Target: an elastic constant C11 of 275.4 GPa for NaRhO2 (R-3m), within 1.0 GPa. Setting: biaxial strain in the (0001) plane. Method: PBEsol in Quantum ESPRESSO. Calculations are available only at 0, +1, +2 and +3 %.

A first run at 0 % yields 282.0 GPa. The search began at an end of the available settings. That result exceeds the target. The next candidate is +2 %, on the only side left. It yields 272.7 GPa. Drawing a straight line through the last two results points to about +1.4 %. At the nearest setting, +1 %, the result is 277.8 GPa. Between the neighbouring settings +1 % and +2 %, the result passes through the target of 275.4 GPa. Neither setting is within the tolerance. The nearest result is 277.8 GPa at +1 %. By linear interpolation, the target would be reached at about +1.5 %.